Matching a wanted minimum direct gap within crystals of three elements

Among 13 crystals of three elements, one with a minimum direct gap of 1.33 eV, within 0.20 eV, is sought. Calculations use r2SCAN+D3(BJ) in the unnamed plane-wave code, for one candidate at a time.

Earlier calculations provide the volume per atom for each candidate, as listed in the table.

| candidate | structure | volume per atom (Å³) |
|---|---|---|
| H3CF | P2_1/c | 8.86 |
| NaCdSb | Pnma | 26.18 |
| GeSiC2 | P-6m2 | 15.02 |
| ZnCN2 | I-42d | 12.85 |
| Sn4Se5S3 | Cm | 25.11 |
| Sn3Se5S | Cm | 25.80 |
| H8C16O3 | P2_12_12_1 | 9.88 |
| PaYO4 | I4_1/amd | 12.77 |
| WMo3S8 | Imm2 | 17.92 |
| LuSbO4 | I4_1/a | 11.97 |
| MoSiSn | P3_212 | 16.17 |
| HfGeO4 | P6_3mc | 25.10 |
| LaScO3 | P-6m2 | 18.51 |

For crystals of three elements, a larger volume per atom mostly goes with a smaller minimum direct gap. The search uses this trend to pick candidates.

The first candidate is Sn3Se5S. Its minimum direct gap comes out at 1.08 eV. Since the result is too low, HfGeO4 comes next. Its volume per atom of 25.10 Å³ is smaller. The calculation gives 5.20 eV. The result is too high. We turn to a larger volume per atom and choose Sn4Se5S3 (25.11 Å³). It yields 1.25 eV. This meets the target of 1.33 eV, so the search ends here.